# A crystal of required Debye temperature, sought among crystals of space group P-3m1

The task is to find, among 16 crystals of space group P-3m1, one with a Debye temperature of 590 K to within 30 K. Candidates are calculated one by one with LDA in SIESTA.

The candidates and their known mean atomic masses are listed here.

<table>
<tr><th>candidate</th><th>mean atomic mass (u)</th></tr>
<tr><td>Cd3SeS2</td><td>80.1</td></tr>
<tr><td>Sc2InN3</td><td>41.1</td></tr>
<tr><td>Cd2HgF6</td><td>59.9</td></tr>
<tr><td>TiVN2</td><td>31.7</td></tr>
<tr><td>AlIn2As3</td><td>80.2</td></tr>
<tr><td>Al6Ni2Ru</td><td>42.3</td></tr>
<tr><td>Ni2RuGe6</td><td>72.7</td></tr>
<tr><td>ZnCd2F6</td><td>44.9</td></tr>
<tr><td>Al3Co2</td><td>39.8</td></tr>
<tr><td>MgCd2F6</td><td>40.3</td></tr>
<tr><td>BaMg2Bi2</td><td>120.8</td></tr>
<tr><td>Pb3Te2Se</td><td>159.3</td></tr>
<tr><td>TiMoN2</td><td>43.0</td></tr>
<tr><td>Mg3Sb2</td><td>63.3</td></tr>
<tr><td>SrMg2Bi2</td><td>110.8</td></tr>
<tr><td>Ge3SeS2</td><td>60.2</td></tr>
</table>

Among crystals of space group P-3m1, a higher mean atomic mass has mostly gone with a lower Debye temperature in earlier results, and the choice is guided by this. The first calculation, for AlIn2As3, yields 251 K. The result falls short of the target. The next candidate is therefore TiVN2, whose mean atomic mass is lower at 31.7 u, and it yields 933 K. From the last two results, a linear estimate suggests a mean atomic mass of about 56.1 u. The remaining candidate nearest to this is Cd2HgF6 (59.9 u), giving 297 K. A straight line through the last two results puts the target at a mean atomic mass of about 46.9 u. Of the candidates left, ZnCd2F6 comes nearest (44.9 u), and it gives 316 K. With the result below the target, Al3Co2 follows, having a mean atomic mass of 39.8 u, which is lower. Its result is 588 K. The result falls within the tolerance of the target, so this is the crystal being sought.